The band gap of K2Se (antifluorite) should come to 2.42 eV, within 0.01 eV. I search over the biaxial strain in the (001) plane, with r2SCAN in VASP 6.6.1. Runs are possible at -1.5, 0, +1.5 and +3 % only.

I start at 0 %. It gives 2.54 eV. The value is too high, and one run gives no direction. Second run at −1.5 %: 2.56 eV.

The step went the wrong way. At +1.5 %, on the other side, I get 2.48 eV. From a straight line through the last two runs: about +3.8 %. Next run at +3 %, the closest I can use. Result: 2.42 eV. That meets the target of 2.42 eV, and I end the search.